### Finding a crystal with a set electron affinity among films that contain fluorine

Among 14 films that contain fluorine, we look for one with an electron affinity of 1.256 eV, to within 0.200 eV. Calculations use PBEsol in VASP 6.6.1, one candidate per run.

The table below lists the band gap for each candidate, taken from earlier calculations.

```
candidate       crystal structure                     film  band gap (eV)
Cs2NaFeF6(110)              Fm-3m                    9.2 Å            0.8
YF3(10-10)                  P-3m1                    6.8 Å            7.1
SrCaF4(101)                P4/mmm                   12.9 Å            6.5
Sn2IF3(110)                  Cmcm                    8.1 Å            2.7
NaMgF3(100)                  Pnma                   11.0 Å            5.9
YOF(0001)                    R-3m                   18.8 Å            4.7
K2AgF3(110)                     –  11 Å, Ag at the surface            2.0
SnPbOF2(100)                 Pmmn                    8.0 Å            2.6
KNaF2(11-20)                 R-3m                    3.5 Å            5.0
RbLiF2(001)                  C2/c                    3.9 Å            5.1
RbF(001)                rock salt                   16.8 Å            5.0
MgF2(001)                  rutile                    7.6 Å            6.0
Rb2NiF6(110)                Fm-3m                    5.9 Å            1.8
Cd3Br4F2(100)              I4/mmm                    4.0 Å            1.7
```

We choose candidates with one rule in mind: in earlier results for films that contain fluorine, those with a larger band gap mostly had a smaller electron affinity.

For MgF2(001), the first crystal calculated, the electron affinity is 1.750 eV. The last value is too high. A larger band gap points to SrCaF4(101), at 6.5 eV, which gives 1.268 eV. This crystal meets the target, and the search ends after two runs.